### Crystals that contain selenium: picking a crystal by its band gap

Find one of 11 crystals that contain selenium whose band gap is 0.910 eV, within 0.050 eV. You compute the candidates one after another using PBE in GPAW.

For each candidate we already know the formation energy from previous calculations, as the table shows.

| candidate | formation energy (eV/atom) |
|---|---|
| Pb6Se5S (C2/m) | −0.556 |
| MgAg2SnSe4 (C2/m) | −0.437 |
| ZnHgSe2 (R3m) | −0.447 |
| InAuSe (P4/mmm) | 0.104 |
| SiSnSe4 (P2) | −0.281 |
| Rb2Pd3Se4 (Fddd) | −0.722 |
| CoAuSe2 (R3m) | 0.040 |
| KSbSe2 (P2/c) | −0.709 |
| NaLaTeSe (R3m) | −1.569 |
| Sn2PbTe2Se (P2_1/m) | −0.364 |
| Na2Bi2Te3Se (Imm2) | −0.530 |

For crystals that contain selenium, previous calculations show that formation energy and band gap mostly move in opposite directions. A higher formation energy thus points to a smaller band gap, and we choose accordingly.

For InAuSe, the first candidate, you obtain 0.000 eV. Since the value falls short of the target, Pb6Se5S comes next, with a lower formation energy of −0.556 eV/atom. It gives 0.384 eV. A straight line through the last two results puts the target at a formation energy of about −1.460 eV/atom. Of the candidates left, NaLaTeSe comes nearest with −1.569 eV/atom, and it gives 1.739 eV. The result lies above the target. You move to a higher formation energy and pick Rb2Pd3Se4 (−0.722 eV/atom), which yields 0.915 eV. The value is close enough to 0.910 eV, so this crystal is the answer.